Screening of crystals that contain molybdenum for Debye temperature

Which of 12 crystals that contain molybdenum has a Debye temperature of 411 K, within 20 K? To answer this, the Debye temperature is calculated for one candidate at a time with PBEsol in VASP.

The mean atomic mass is already known for every candidate and is listed below.

| candidate | mean atomic mass (u) |
|---|---|
| TaNbMo2 (Heusler) | 116.4 |
| NbRuMo2 (P4/mmm) | 96.5 |
| IrMo (Pmma) | 144.1 |
| Ta2Mo (I4/mmm) | 152.6 |
| NbMo (CsCl type) | 94.4 |
| VMoN2 (Pmm2) | 43.7 |
| TaMo2 (Fmmm) | 124.3 |
| WMoPb2O8 (I-4) | 68.5 |
| Nb2MoB6 (R-3m) | 38.5 |
| PdMoSi2 (P4/mmm) | 64.6 |
| NbMoC2 (P4/mmm) | 53.2 |
| NbW2MoSi8 (Cmmm) | 65.1 |

Previous results show a trend within crystals that contain molybdenum: a higher mean atomic mass mostly goes with a lower Debye temperature. The search uses this to choose.

First in line is TaMo2. Its calculated Debye temperature is 383 K.

A lower mean atomic mass is needed after this low result, and TaNbMo2, at 116.4 u, is calculated next, giving 366 K.

Against expectation from the mean atomic mass, the value for TaNbMo2 lies further from the target. Other factors evidently play a part, and the search continues. Since the result falls short of the target, the next candidate is NbRuMo2, with a lower mean atomic mass of 96.5 u. Its result is 404 K.

That crystal meets the target of 411 K, and the search stops here.